Adjusting strain along [001] under uniaxial stress to reach a target mean nearest-neighbour distance in Ca3SbN (Pm-3m)

To find the strain along [001] under uniaxial stress at which Ca3SbN (Pm-3m) has a mean nearest-neighbour distance of 2.6059 Å within 0.0005 Å, runs at several settings are calculated with PBEsol in VASP 6.6.1. Calculations are available only at -1.6, -0.8, 0, +0.8 and +1.6 %.

Starting at 0 %, the result is 2.6045 Å.

The value found up to this point is too low. Stretching a crystal usually moves its atoms apart, so the search moves to +0.8 %, where the result is 2.6057 Å.

The result is within the tolerance, and with that the search is complete after two runs.